For CdTe (wurtzite), the strain along [0001] under uniaxial stress that gives a uniaxial stress of −0.513 GPa within 0.050 GPa is determined with r2SCAN, using the unnamed plane-wave code. Runs are restricted to -1, -0.5, +0.5 and +1 %.

At +1 %, a value of 0.543 GPa is obtained in the first run.

The value obtained so far is too high. Since more stretching needs more tensile stress, −0.5 % was run next, and −0.270 GPa was obtained.

From a straight line through the two most recent results, the target is expected near −0.95 %. At −1 %, the closest available setting, −0.538 GPa is obtained.

The result is close enough to −0.513 GPa, so the search is ended. In total, three runs were made.